The target is a density of 12.472 g/cm³ for Pt4Si3Ge (Pmn2_1), within 0.020 g/cm³, and the setting to be found is the biaxial strain in the (010) plane. All runs use PBEsol in VASP. The available settings are limited to 0, +1.2, +2.4 and +3.6 %, and no runs are possible between or beyond them.

At 0 %, the first calculation gives 12.780 g/cm³. With the result too high, the choice of the next setting follows from the fact that stretching a crystal usually lowers its density. Running +1.2 % gives 12.629 g/cm³. A linear estimate from the last two runs puts the target at about +2.4 %. We run the nearest available setting, +2.4 %, and get 12.480 g/cm³. That is within the accepted range of the target, so the search finishes here.